This section looks for a defect formation energy of 3.18 eV, to within 0.10 eV, among 14 point defects in crystals that contain selenium. The defect formation energy of each candidate is computed separately with PBEsol in VASP 6.6.1.

The table below lists the outward shift of the neighbours of each candidate from earlier calculations.

| candidate | crystal structure | defect | mean outward shift of neighbours (Å) |
|---|---|---|---|
| CdSnTeSe | R3m | Se vacancy, cell of 27 atoms | -0.077 |
| Ta4GaSe8 | F-43m | Ga-on-Se antisite (3-fold site), cell of 26 atoms | -0.183 |
| Zn2Cd2SeS3 | P3m1 | Cd-on-Zn antisite (next to 4 S), cell of 32 atoms | 0.139 |
| PdPtSe4 | P2_1/c | Pd-on-Pt antisite, cell of 24 atoms | 0.007 |
| Sb2TeSeS | – | Se-on-Sb antisite (next to 3 S and 3 Se), sheet, cell of 35 atoms | 0.065 |
| Zn2SeS | R3m | Se vacancy, cell of 27 atoms | -0.313 |
| SnPb3TeSe2S | Pmmm | Pb-on-S antisite, cell of 32 atoms | 0.108 |
| MnSe | NiAs type | Mn vacancy, cell of 35 atoms | 0.018 |
| Cd3Hg3Se5S | P3m1 | S-on-Hg antisite (site 2 of 3), cell of 36 atoms | -0.054 |
| Zn3CdSe2S2 | P3m1 | Se vacancy (next to 3 Cd and 1 Zn), cell of 31 atoms | -0.266 |
| ZnCdSe2 | P-4m2 | Zn vacancy, +3% biaxial strain in the (001) plane, cell of 31 atoms | -0.059 |
| Mn2SeS | R-3m | Se-on-S antisite, cell of 28 atoms | 0.108 |
| Sn2SeS3 | Imm2 | S vacancy (site 1 of 3), cell of 23 atoms | 0.075 |
| ZnCu2SiSe4 | I-4 | Zn-on-Si antisite, cell of 32 atoms | 0.091 |

For point defects in crystals that contain selenium, earlier results indicate that the defect formation energy is mostly lower where the outward shift of the neighbours is larger. The choice of candidates follows this.

We start with the Pb-on-S antisite in SnPb3TeSe2S, which gives 2.63 eV. This is too low, so a crystal with a smaller outward shift of the neighbours is next: the Se-on-Sb antisite in Sb2TeSeS, with an outward shift of the neighbours of 0.065 Å. It gives 1.38 eV. Against the rule of thumb, the value for the Se-on-Sb antisite in Sb2TeSeS departs from the target. The outward shift of the neighbours is therefore only a partial guide, and the search continues. Being below the target, this calls for a smaller outward shift of the neighbours. The Ga-on-Se antisite in Ta4GaSe8, at -0.183 Å, gives 2.86 eV. A straight line through the last two results puts the target at an outward shift of the neighbours of about -0.237 Å. Of the remaining candidates, the Se vacancy in Zn3CdSe2S2 comes nearest (-0.266 Å) and gives 1.53 eV. The result for the Se vacancy in Zn3CdSe2S2 moved away from the target, against the rule of thumb, so the outward shift of the neighbours is not all that counts. The search continues. Being below the target, this calls for a smaller outward shift of the neighbours. The Se vacancy in Zn2SeS, at -0.313 Å, gives 3.10 eV. With a result inside the tolerance, this is the crystal sought, found after five runs.